Identification of a crystal with a specified band gap among crystals of space group Cmcm

Among 11 crystals of space group Cmcm, a crystal with a band gap of 2.12 eV (tolerance 0.10 eV) was sought. Each candidate was calculated in turn with RPBE in GPAW 26.7.0. Structural relaxation had been done separately, with PBE. Known values of the mean atomic mass for the candidates are tabulated below.

| candidate | mean atomic mass (u) |
|---|---|
| CsYCdTe3 | 119.50 |
| LiTaO3 | 47.18 |
| SrTi2PbO6 | 48.65 |
| MgTi2O5 | 25.00 |
| Pt3Si2 | 128.28 |
| Na2AuP | 68.48 |
| BaCoSO | 61.08 |
| NiCu2Sn | 76.12 |
| SrCaTi2O6 | 31.94 |
| LaMnSi2 | 62.50 |
| KZrCuS3 | 48.34 |

The candidates were ordered using a trend found in earlier results for crystals of space group Cmcm: those with a higher mean atomic mass mostly had a smaller band gap.

Run one was done for SrTi2PbO6 and gave 1.55 eV.

To bring the value up, a lower mean atomic mass was needed. SrCaTi2O6, at 31.94 u, was calculated and returned 2.12 eV.

This crystal satisfied the criterion, and the search was closed.